Which of 10 films with (010) faces reaches a work function of 4.442 eV, within 0.020 eV? To answer this, the work function is computed with LDA in SIESTA for one candidate at a time. Each candidate's mean nearest-neighbour distance has been calculated before, and the table below summarizes these results.

```
candidate      crystal structure                     film  mean nearest-neighbour distance (Å)
PdBiSb(010)                  P-1                   10.9 Å                                2.744
FeCo(010)                      –  12 Å, Fe at the surface                                2.369
TaMo(010)                      –   9 Å, Ta at the surface                                2.699
TiNbMo2(010)                Imm2                    8.8 Å                                2.609
MnFe2Co3(010)                  –  12 Å, Mn at the surface                                2.358
CoNiSi2(010)              Pmn2_1                   10.4 Å                                2.247
V2Cr3Mo5(010)                  –   11 Å, V at the surface                                2.540
PdSi(010)                   Pnma                    5.2 Å                                2.377
VNi2(010)                   Immm                    5.3 Å                                2.432
Ga(010)                     Cmce                   11.5 Å                                2.564
```

For films with (010) faces, a larger mean nearest-neighbour distance has mostly been found together with a smaller work function in earlier results. The search uses this to decide which candidate to calculate next.

1. The first calculation, for FeCo(010), yields 4.917 eV.
2. This is too high, so the next candidate should have a larger mean nearest-neighbour distance. The choice is TaMo(010), whose mean nearest-neighbour distance is 2.699 Å, and it gives 4.424 eV.

The result matches the target of 4.442 eV within the tolerance, so the search stops with this crystal.